### Search for the share of Sc replaced by Al that sets the mean nearest-neighbour distance of YSc4N5 (I4/m)

This section searches for the share of Sc replaced by Al that gives YSc4N5 (I4/m) a mean nearest-neighbour distance of 2.224 Å, with a tolerance of 0.010 Å. All runs use SevenNet-0, as implemented in SevenNet. Calculations are available only at 0, 25, 50, 75 and 100 %.

A first calculation at 100 % gives 1.972 Å. Settings on only one side remain after the first run, at an extreme setting, returned a value that is too low. Running 75 % next gives 2.010 Å. This step was in the right direction but too short. Continuing to 25 % gives 2.152 Å. The value moved toward the target without reaching it. A run further on, at 0 %, gives 2.218 Å. The target is reached at 0 %, where the value is 2.218 Å. In total, four runs were made.